## What biaxial strain in the (001) plane gives Ti3SiO8 (P2/m) the density we want?

The question here is which biaxial strain in the (001) plane brings the density of Ti3SiO8 (P2/m) to 4.186 g/cm³, within 0.007 g/cm³. We answer it with PET-OMat-S calculations in UPET. Results can be obtained for -3.6, -2.4, -1.2 and 0 % and nothing in between.

To begin with, a run at 0 % gives 4.136 g/cm³. Physics gives a clear hint here, since stretching a crystal usually lowers its density. As the value so far is too low, the next step is -1.2 %, which yields 4.183 g/cm³. That is close enough, and the search ends.